The question addressed is at which pressure the band gap of Ga3InO6 (Cm) comes to 2.06 eV, within 0.02 eV. It is answered with PBE calculations in Quantum ESPRESSO. The geometries used here were obtained from an earlier relaxation with PBEsol. Runs are possible only at the following settings: 0, 1.5, 3, 4.5 and 6 GPa.

The first run, at 1.5 GPa, gives 1.93 eV. This is too low, and one run does not show which way to go, so a second run is made at 3 GPa. It gives 1.98 eV. A straight line through the last two runs reaches the target at about 5.4 GPa. The nearest available setting, 6 GPa, gives 2.07 eV. The result is close enough to 2.06 eV, so the search is ended. In total, three runs were made.

The runs described above are collected in the following table in chronological order.

| pressure (GPa) | band gap (eV) |
|---|---|
| 1.5 | 1.93 |
| 3 | 1.98 |
| 6 | 2.07 |